### The minimum direct gap of Ta2O5 (Cmmm) as a function of strain along [100] under uniaxial stress

The target is a minimum direct gap of 2.84 eV for Ta2O5 (Cmmm), within 0.01 eV. We calculate with PW91 in SIESTA to locate the strain along [100] under uniaxial stress that gives it. We take the crystal structures as relaxed with PBE and do not relax them again. Runs are available at -3, -1.5, 0, +1.5 and +3 % and at no other setting.

The first run, at 0 %, gives 2.72 eV. Too low so far. Lacking a direction from a single run, we calculate at +1.5 % and obtain 2.68 eV.

From the last two runs, a linear estimate puts the target at about -4.5 %. The run at -3 %, the nearest available setting, returns 2.83 eV. That meets the target of 2.84 eV within the tolerance, and the search stops after three runs.